Matching a required lattice parameter a of In4AsN3 (Cm) through the share of In replaced by Ga

This search looked for the share of In replaced by Ga that gave In4AsN3 (Cm) a lattice parameter a of 13.7598 Å, within 0.0500 Å. The lattice parameter a was calculated with PBEsol, using VASP. For this question, the available settings were 0, 25, 50 and 100 %, and each run used one of these values.

I started at 25 %, which gave 13.6679 Å.

The value was below the target. Since one run could not show the direction, a second run was made at 50 %, which gave 13.5301 Å.

A straight line through the last two runs reached the target at about 8 %. The nearest available setting was 0 %, which gave 13.7896 Å.

Since this lay within the tolerance, no further runs were needed, and three runs had been made in total.

For reference, the runs from this section were collected in the following table in the order they were made.

```
share replaced (%)	a (Å)
25	13.6679
50	13.5301
0	13.7896
```